**CdMoTeO6 (single layer): finding the biaxial strain in its plane that gives the wanted minimum direct gap**

This page records a search for the biaxial strain in its plane that brings the minimum direct gap of CdMoTeO6 (single layer) to 4.96 eV (tolerance 0.01 eV), using HSE06@PBE in GPAW. Structure relaxation was done earlier with LDA, and I kept those structures here. The only settings available for runs are 0, +0.5, +1 and +1.5 %.

I began with 0 % and got 4.89 eV. The next run uses +0.5 % and gives 4.93 eV. I chose it because the first run, made at the extreme setting, gave a result that was too low, so only settings on one side were left.

A straight line through the last two runs reaches the target at about +0.88 %. The nearest setting available is +1 %, which gives 4.96 eV. That is close enough to 4.96 eV, so I ended the search here.

The table below lists every run from this page in the order they were done.

```
strain (%)  minimum direct gap (eV)
0                              4.89
0.5                            4.93
1                              4.96
```